Which of 10 crystals of space group F-43m has a density of states near the Fermi level of 0.545 states/eV per atom, within 0.030 states/eV per atom, is determined with PBEsol in SIESTA, the density of states near the Fermi level being calculated for one candidate at a time. The crystal structures had been relaxed beforehand with r2SCAN.

For every candidate, the mean atomic mass is already available, as listed below.

| candidate | mean atomic mass (u) |
|---|---|
| Fe2PtSn | 106 |
| HfNi4Sn | 89 |
| Fe2PtSi | 84 |
| BaSrZrNbO6 | 51 |
| Ni2AuSn | 108 |
| BaSrHfNbO6 | 59 |
| BaSrTiNbO6 | 46 |
| KCaNbWO6 | 45 |
| AlNi2Au | 85 |
| Ni2AuBi | 131 |

For crystals of space group F-43m, a higher mean atomic mass has mostly been found together with a higher density of states near the Fermi level. The next candidate is chosen on this basis.

A density of states near the Fermi level of 0.202 states/eV per atom is obtained for the first candidate, BaSrTiNbO6.

Too low a value is obtained, so the search moves to a higher mean atomic mass. For HfNi4Sn, with 89 u, the result is 0.859 states/eV per atom.

Linear estimation from the last two results gives a mean atomic mass of about 68 u. The nearest remaining candidate, BaSrHfNbO6 (59 u), is calculated and gives 0.215 states/eV per atom.

A straight line through the last two results places the target at a mean atomic mass of about 74 u. Of the remaining candidates, Fe2PtSi comes nearest (84 u) and gives 0.646 states/eV per atom.

From the results so far and the rule that guided the search, the wanted crystal is expected to have a mean atomic mass between 59 u and 84 u. No untried candidate falls in this range, so the search is ended here. The closest result was obtained for Fe2PtSi, with 0.646 states/eV per atom.